Which of 12 crystals of space group P4/mmm has a density of 7.899 g/cm³, within 0.500 g/cm³? To answer this, we calculated the density of the candidates one at a time, with EAM in LAMMPS. The mean atomic mass of every candidate is already known and is listed in the table below.

\begin{tabular}{lr}
\hline
candidate & mean atomic mass (u) \\
\hline
Fe4Co5Ni & 57.67 \\
TiFe2Mo & 63.88 \\
Au6PdPt & 185.41 \\
Ta4WMo5 & 138.74 \\
FeAg & 81.86 \\
TiTaCo6 & 72.80 \\
MgAl & 25.64 \\
AuPd & 151.69 \\
AlFeNi6 & 54.37 \\
CoNi2Pt3 & 126.93 \\
Al5Cu & 33.08 \\
FePd & 81.13 \\
\hline
\end{tabular}

Since earlier work on crystals of space group P4/mmm found that a higher mean atomic mass usually accompanies a higher density, the candidates were chosen with this in mind.

A first calculation, for Fe4Co5Ni, yielded a density of 8.460 g/cm³.

That was higher than wanted, so the search continued with Al5Cu, which has a lower mean atomic mass at 33.08 u. Its result was 3.457 g/cm³.

The last two results, joined by a straight line, suggest a mean atomic mass of about 54.91 u. The nearest remaining candidate is AlFeNi6 (54.37 u), for which we found 7.863 g/cm³.

That matches the target of 7.899 g/cm³, and the search was complete.